We search 14 films with (100) faces for an ionisation energy of 5.450 eV within 0.100 eV, calculating each candidate separately with PBEsol+D3(BJ) in GPAW. Before these calculations, we relax all crystal structures with r2SCAN. Each candidate already has a band gap from earlier calculations. The table collects these values.

```
candidate      crystal structure             film  band gap (eV)
GeO2(100)                 rutile            8.9 Å           2.14
Al4GaP5(100)                Imm2            7.8 Å           1.37
Ga2AsN(100)               Pmn2_1            5.4 Å           0.95
B2Te5(100)                  I4/m           11.5 Å           0.55
AlGaInN3(100)               P2_1            9.8 Å           1.34
Si5C(100)                  I-4m2  5.4 Å, H-capped           0.27
Ge2Sn(100)                  C2/m  6.3 Å, H-capped           0.86
Al3As2P(100)               I-4m2            6.0 Å           0.32
Ga2SeS(100)               Pmn2_1            9.3 Å           1.10
Ga5As4P(100)                Imm2            7.9 Å           1.09
Ga5As3P2(100)               Imm2            7.9 Å           1.07
SnSiO4(100)              P-42_1m            4.5 Å           2.68
CsBaI3(100)                 Pnma            9.1 Å           3.65
Ga2InSb3(100)              I-4m2            8.8 Å           0.49
```

The search draws on a trend from earlier results: films with (100) faces with a larger band gap mostly have a higher ionisation energy.

For Ga2SeS(100), the first candidate, the calculation yields 5.231 eV.

That is too low, so the next candidate has a larger band gap: AlGaInN3(100), at 1.34 eV. It gives 5.436 eV.

With this result inside the tolerance, the search is complete.